Using PBEsol in the unnamed code, we determine at which thickness of a film with (100) faces the density of states near the Fermi level of AlCu (C2/m) comes to 0.25 states/eV per atom, within 0.01 states/eV per atom. The data set covers the settings 3.9, 8.8, 13.7 and 18.7 Å and no others.

At 8.8 Å, the starting point, the result is 0.35 states/eV per atom.
Since the result is too high and a single run gives no direction, the next calculation is at 18.7 Å. The result is 0.25 states/eV per atom.
This meets the target within the tolerance, and the search stops after two runs.